Here we search 11 crystals that contain germanium for a product of resistivity and mean free path of 10.56 ×10⁻¹⁶ Ω m², allowing 0.70 ×10⁻¹⁶ Ω m² either way. Every calculation is a PBE run in GPAW, made for one candidate before moving on.

From earlier calculations, the Fermi velocity of each candidate is already known, as listed below.

```
candidate	structure	mean Fermi velocity (×10⁵ m/s)
LiAg2Ge	Heusler	9.78
Li2CuGe	F-43m	9.19
TiTaGe2	P4/mmm	3.95
TaWGe	P3m1	4.50
HfNbGe2	R-3m	3.93
Ni3Ge	Cu3Au type	1.59
TiMoGe	R3m	2.97
ZrTaGe2	R-3m	4.42
SiGe2	fluorite	11.36
ScGe	Cmcm	4.41
BaGe	Cmcm	3.60
```

Earlier results for crystals that contain germanium show that those with a higher Fermi velocity mostly have a smaller product of resistivity and mean free path. We use this to guide the choice.

Starting with HfNbGe2, the calculation gives 15.23 ×10⁻¹⁶ Ω m². That is too high, so we turn to a crystal with a higher Fermi velocity: TaWGe, whose Fermi velocity is 4.50 ×10⁵ m/s. It gives 13.67 ×10⁻¹⁶ Ω m². Too high, so a higher Fermi velocity is wanted. We take Li2CuGe (9.19 ×10⁵ m/s), which yields 10.24 ×10⁻¹⁶ Ω m². This is the crystal we were looking for, so the search ends here.